The target is an elastic constant C44 of 42.40 GPa for Au (fcc), with a tolerance of 1.00 GPa. The setting varied is the pressure. Each run uses PBEsol in Quantum ESPRESSO 7.5. Calculations are available only at 0, 3, 6 and 12 GPa.

A first calculation at 0 GPa yields 36.58 GPa. The first run used an extreme setting. Its value was too low. Only settings on one side remain. The next run uses 6 GPa. It gives 46.76 GPa. A straight line through the last two runs reaches the target at about 3.4 GPa. The nearest available setting is 3 GPa. It gives 41.72 GPa. The result matches the target of 42.40 GPa within the tolerance. No further run is needed.